This search looks for the biaxial strain in the (001) plane at which the volume per atom of BaCaCr2O6 (P4/mmm) comes to 10.93 Å³, to within 0.02 Å³. PBEsol calculations, run in VASP. Runs are possible only at -3, -2, -1 and 0 %.

The first calculation, at 0 %, returns 11.05 Å³.
Current result: too high. Because stretching a crystal usually gives it more volume, -2 % is the setting to try next. The run gives 10.90 Å³.
Next setting -1 %, between -2 % and 0 %. Result: 10.98 Å³.
The search ends without a match. The target of 10.93 Å³ falls between the results for -2 % and -1 %, two neighbouring settings, and both miss the tolerance. -2 % comes closest, with 10.90 Å³. Linear interpolation puts the target near -1.6 %.